Finding the strain along a shortest lattice vector under uniaxial stress that gives BiSbTeSe2 (single layer) the wanted film height

At which strain along a shortest lattice vector under uniaxial stress does the film height of BiSbTeSe2 (single layer) reach 7.237 Å, within 0.005 Å? I ran PBE+D3(BJ) calculations in GPAW 26.7.0 to find out. For this check, the available settings are 0, +1, +2 and +4 %, so the answer has to come from one of those.

First run at 0 %: 7.251 Å.

The value from the first run is too high, and that run used the end setting of the range. So the only settings worth trying are on the opposite side. With +2 % the result is 7.200 Å.

The last two runs, joined by a straight line, hit the target at roughly +0.5 %. +1 % is the nearest setting I can use, and it gives 7.225 Å.

Between 0 % and +1 % there is no other setting, and the target of 7.237 Å sits between their results. Neither is within the tolerance. The nearer one is +1 %, giving 7.225 Å. Drawing a straight line between the two gives about +0.5 % for the target.